Here, 12 crystals of space group C2/m that contain oxygen are candidates for a mean nearest-neighbour distance of 2.1036 Å, with a tolerance of 0.0080 Å. Their mean nearest-neighbour distances are calculated singly with WC, run in SIESTA, until one fits. The candidates are listed below together with their mean atomic mass, which is known beforehand.

```
candidate,mean atomic mass (u)
Mn3Hg2O8,53.38
Sr2MgB2O6,28.83
ScAlIn2O6,39.76
Si3SnO8,27.58
Al2O3,20.39
GaIn2Cu3O6,48.83
Mn3Zn2O8,32.58
Mg2GeSnO6,33.59
In2O3,55.53
MgTiO3,24.03
Mn3Cd2O8,39.82
Y2ScAlO6,34.57
```

Earlier results for crystals of space group C2/m that contain oxygen show that those with a higher mean atomic mass mostly also have a larger mean nearest-neighbour distance, and this guides the choice among the candidates. For ScAlIn2O6, the first crystal examined, the result is 1.9655 Å. Too low, then. Moving to a higher mean atomic mass leads to Mn3Hg2O8 (53.38 u), for which the calculation returns 1.9342 Å. The result for Mn3Hg2O8 moved away from the target, against the rule of thumb, so the mean atomic mass is evidently not all that counts. The search continues. Since the value is too low, the next candidate should have a higher mean atomic mass. In2O3, with 55.53 u, gives 2.1081 Å. This crystal is therefore the one sought, and the search ends here.